# Picking a crystal with a given band gap from crystals that contain selenium

We are looking for a crystal among 10 crystals that contain selenium with a band gap of 2.319 eV, give or take 0.090 eV. Each candidate is calculated in turn with r2SCAN in the unnamed code.

We start from the mean nearest-neighbour distance of the candidates, which earlier calculations have already provided.

| candidate | structure | mean nearest-neighbour distance (Å) |
|---|---|---|
| PbSe | zinc blende | 2.965 |
| Zn6TeSe3S2 | P2 | 2.443 |
| Zn4TeSe3 | Pm-3m | 2.716 |
| RbHg2AsSe | I-4m2 | 2.781 |
| ZrSeO | P2_13 | 2.300 |
| Sb2TeSeS | Cc | 2.587 |
| Zn2Pb3Te4Se | C2/m | 2.732 |
| Zn5Se4S | R3m | 2.414 |
| Ta4AlTe4Se4 | F-43m | 2.557 |
| ZnBeSe2 | R3m | 2.290 |

To choose among the candidates, we lean on earlier results for crystals that contain selenium. In those, a larger mean nearest-neighbour distance mostly came with a smaller band gap.

First up is Ta4AlTe4Se4, with a band gap of 0.000 eV. That is too low, so we pick a crystal with a smaller mean nearest-neighbour distance next: ZrSeO, whose mean nearest-neighbour distance is 2.300 Å. It gives 2.368 eV. With 2.368 eV, ZrSeO is within range of 2.319 eV. The search needed two runs.